Selecting among crystals that contain magnesium by mean nearest-neighbour distance

Among 8 crystals that contain magnesium, one is to be found whose mean nearest-neighbour distance equals 1.87 Å within a tolerance of 0.05 Å. The candidates are calculated one after another, with PET-OMAD-S in UPET 0.3.1. For all candidates, the mean atomic mass is known in advance. The values are as follows.

```
candidate    structure  mean atomic mass (u)
Mg2Cd3Ag3        P-6m2                    89
Mg5Hg3Se4S4        R3m                    73
Mg2CdBiCl3      P4/mmm                    68
BaCaMg4As4        P2/m                    57
Mg3ZnTe4         P-43m                    81
MgSn2PbTe4        Imma                   122
MgSiO3          P2_1/c                    20
BaMgSi          P4/nmm                    63
```

Earlier results for crystals that contain magnesium show that those with a higher mean atomic mass mostly have a larger mean nearest-neighbour distance. This is used to guide the choice of the next candidate.

For MgSn2PbTe4, taken first, the mean nearest-neighbour distance comes out as 3.08 Å.

The value lies above the target. A candidate with a lower mean atomic mass is therefore needed, and BaCaMg4As4, with 57 u, is calculated, giving 2.75 Å.

Since the result exceeds the target, the next candidate should have a lower mean atomic mass. MgSiO3 is chosen (20 u), and 1.70 Å is obtained.

On the basis of the results obtained and the rule used to guide the search, the required crystal is expected to have a mean atomic mass between 20 u and 57 u. None of the candidates not yet calculated falls within this interval. The closest value found is that of MgSiO3, 1.70 Å, and the search is therefore ended after three runs.